### Screening crystals that contain gallium for a target bulk modulus

Which of 10 crystals that contain gallium has a bulk modulus of 100 GPa, within 2 GPa? The candidates were calculated one at a time with PET-OMAD-S in UPET to answer this.

Previous calculations supply the volume per atom for all candidates, listed in the table that follows.

| candidate | structure | volume per atom (Å³) |
|---|---|---|
| AlGa2InSb4 | P-42m | 30.12 |
| SrGa2Au3 | P6/mmm | 19.99 |
| AlGa2In2N5 | I-4m2 | 12.72 |
| GaIn3Sb3N | Pmm2 | 27.22 |
| GaP | P4_2/mnm | 21.18 |
| Ga3In2P5 | R3m | 22.21 |
| GaCu2BS4 | I-4 | 15.93 |
| Zr2GaSb | Amm2 | 20.48 |
| Ga3In2Sb3N8 | Pm | 14.85 |
| Ga2InSbN2 | P3m1 | 16.82 |

The choice of candidates was guided by a trend seen earlier for crystals that contain gallium: where the volume per atom is larger, the bulk modulus is mostly lower.

GaIn3Sb3N is taken first, and its bulk modulus comes to 56 GPa.

To raise the value, the search moves to a smaller volume per atom and takes SrGa2Au3 (19.99 Å³), which gives 84 GPa.

The two most recent results, joined by a straight line, point to a volume per atom near 15.86 Å³, and GaCu2BS4, with 15.93 Å³ the closest of those left, gives 99 GPa.

The value is close enough to 100 GPa to identify this crystal as the one sought, after three runs.